Matching a target Debye temperature within a set of crystals that contain tin

Which of 10 crystals that contain tin has a Debye temperature of 308.63 K, within 10.00 K? We calculate the Debye temperature one candidate at a time with PET-OMAD-S in UPET.

For each candidate, the volume per atom is known from earlier calculations and appears below.

| candidate | volume per atom (Å³) |
|---|---|
| SiSn (P3m1) | 26.9 |
| MgSnB2O6 (R-3) | 9.6 |
| GeSn4C3 (P-4m2) | 18.6 |
| Cs2HgSnTe4 (I-42m) | 37.7 |
| ZnPtSn2 (P-3m1) | 20.8 |
| CdSnBiP (R3m) | 30.6 |
| TiSnS4 (Imma) | 21.1 |
| Si9GeSnC (Cm) | 19.3 |
| SnC (zinc blende) | 15.9 |
| Al3Sn (C2/m) | 19.2 |

In earlier results for crystals that contain tin, volume per atom and Debye temperature mostly move in opposite directions: a larger volume per atom tends to mean a lower Debye temperature.

The search begins with SiSn, which gives 274.05 K.

We need to go up, so we try a smaller volume per atom: TiSnS4 at 21.1 Å³, which gives 311.88 K.

That lies close enough to 308.63 K, so this is the crystal the search was meant to find.